The search looks for the pressure that brings the volume per atom of InP (zinc blende) to 24.986 Å³ within 0.050 Å³, using MACE-MPA-0+D3(BJ) calculations in MACE 0.3.16. Runs are possible only at 0, 1, 2 and 3 GPa.

The search starts at 0 GPa with a result of 25.965 Å³. It is known that pressure lowers the volume per atom. As the value so far is too high, 2 GPa is chosen next and yields 25.287 Å³. The linear estimate from the last two runs is about 2.9 GPa. The next run uses the nearest available setting, 3 GPa, and gives 24.976 Å³. That is close enough to 24.986 Å³, and no further runs are made.